## Biaxial strain in the (001) plane as a handle on the density of Co2Pt2Si3Ge (Pm)

The task is to find the biaxial strain in the (001) plane that brings the density of Co2Pt2Si3Ge (Pm) to 10.212 g/cm³, within 0.020 g/cm³, using PET-MAD-S 1.6 in UPET. Here the choice is fixed in advance: a run is possible at -2.4, -1.2, 0, +1.2 and +2.4 % and at no other setting.

We start at 0 % and get 10.094 g/cm³.

So far the result is too low. We know that stretching a crystal usually lowers its density. That points us to -1.2 %, which comes out at 10.223 g/cm³.

Here the result is inside the tolerance, and the search is done after two runs.